**Which of the crystals of space group P31m reaches the wanted band gap**

Among 8 crystals of space group P31m, the one with a band gap of 5.29 eV, within 0.10 eV, was sought by calculating one candidate after another with HSE06 in VASP. The crystal structures used here had been relaxed beforehand with PBE.

Each candidate's mean atomic mass, available before the search, appears in the table below.

```
candidate      mean atomic mass (u)
Al2GaIn3As3P3                 65.49
Cd6TeSe2S3                    88.02
ScAl5N6                       21.99
AlGa5As6                      68.76
Cs3As5O9                      53.96
Rb3As5O9                      45.59
Cd6Te2SeS3                    92.07
K3As5O9                       37.41
```

The choice of candidates was guided by a trend seen earlier for crystals of space group P31m: where the mean atomic mass is higher, the band gap is mostly smaller.

The search begins with Cd6TeSe2S3, which gives a band gap of 1.43 eV. Since the result lies below the target, the next candidate has a lower mean atomic mass. It is K3As5O9, at 37.41 u, and it gives 4.19 eV. As the result falls short of the target, ScAl5N6, with a lower mean atomic mass of 21.99 u, is calculated next and gives 5.24 eV. The value is close enough to 5.29 eV to identify this crystal as the one sought, after three runs.